## Thickness of a film with (110) faces needed for a chosen minimum direct gap in ZnCdTe2 (I-42d)

The minimum direct gap of ZnCdTe2 (I-42d) should come to 1.68 eV, within 0.02 eV. I search over the thickness of a film with (110) faces, with PBEsol in Quantum ESPRESSO. I can only run the calculation at 4.4, 6.7, 8.9 and 11.1 Å.

Starting point 11.1 Å. Result: 1.50 eV.

I started at one end of the available settings and the value was too low. Every remaining setting lies on one side. With 8.9 Å the value is 1.63 eV.

Closer, not there yet. I continue to 6.7 Å and get 1.67 eV.

That meets the target of 1.68 eV, and I end the search.